The biaxial strain in the (001) plane at which LaH2 (fluorite) reaches a desired volume per atom

We look for the biaxial strain in the (001) plane that brings the volume per atom of LaH2 (fluorite) to 15.08 Å³, within 0.01 Å³, using r2SCAN calculations in the unnamed plane-wave code. Only the settings -1, -0.5, 0, +0.5 and +1 % are available for calculation.

Starting at +0.5 %, we get 15.23 Å³. The current value is too high. It is known that stretching a crystal usually gives it more volume, so the search shifts to 0 % and finds 15.16 Å³.

A linear estimate places the target around -0.57 %. We take the nearest setting, -0.5 %, and obtain 15.08 Å³. That meets the target of 15.08 Å³ within the tolerance, so no further runs are needed.